**Selecting from crystals of space group Pmn2_1 by formation energy**

Which of 10 crystals of space group Pmn2_1 has a formation energy of -0.297 eV/atom, within 0.030 eV/atom? We calculate the formation energy candidate by candidate with LDA in SIESTA 5.4.2. The candidates and their known mean atomic mass are:

| candidate | mean atomic mass (u) |
|---|---|
| PdIrSi2 | 89 |
| MgHg2S3 | 87 |
| PdPtSiGe | 101 |
| MgSnTeS | 76 |
| NbBiTe3Se | 127 |
| NiPdSi2 | 55 |
| WSnSe4 | 103 |
| HfCo2MoSi2 | 75 |
| MgCd2S3 | 58 |
| MgZn2S3 | 42 |

For crystals of space group Pmn2_1, earlier results link a higher mean atomic mass with a higher formation energy in most cases. The next choice relies on this.

We start with PdPtSiGe. The calculation gives -0.555 eV/atom. The result lies below the target. We move to a higher mean atomic mass and choose NbBiTe3Se (127 u), which yields -0.259 eV/atom. This is too high, so we take a crystal with a lower mean atomic mass next: WSnSe4, whose mean atomic mass is 103 u. It gives -0.280 eV/atom. That is within the tolerance, so the search has found its crystal.